### Adjusting strain along [0001] under uniaxial stress to reach a chosen transverse strain for Ga2In2AsN3 (P3m1)

Runs with r2SCAN in VASP are used to pin down the strain along [0001] under uniaxial stress at which the transverse strain of Ga2In2AsN3 (P3m1) equals -0.398 %, to within 0.040 %. Worth bearing in mind that runs are limited to -1.6, -0.8, +0.8 and +1.6 %.

At +0.8 % the calculation returns -0.208 %.

Current result too high. Physically, a crystal that is stretched in one direction usually shrinks across it. That points towards +1.6 %, which returns -0.416 %.

That is within the tolerance of the target, so the search stops here after two runs.

An interpolation between the runs suggests that -0.398 % itself would come at roughly +1.531 %.